# Finding the strain along [0001] under uniaxial stress that gives Sb2Te2Se (R-3m) a chosen density

Which strain along [0001] under uniaxial stress yields a density of 6.026 g/cm³ (within 0.008 g/cm³) for Sb2Te2Se (R-3m)? We answer with PET-MAD-S 1.6+D3(BJ) calculations in UPET 0.3.1. Runs are possible at 0, +1.2, +2.4 and +3.6 %, and at no other setting.

We begin with 0 %. The result is 6.179 g/cm³.

The current result is too high. We use the fact that stretching a crystal usually lowers its density and choose +2.4 % as the next setting. This run gives 6.080 g/cm³.

A linear estimate puts the target at about +3.7 %. The closest available setting is +3.6 %, which yields 6.029 g/cm³.

We accept this result, since it falls within the tolerance around the target 6.026 g/cm³. The search ends after three runs.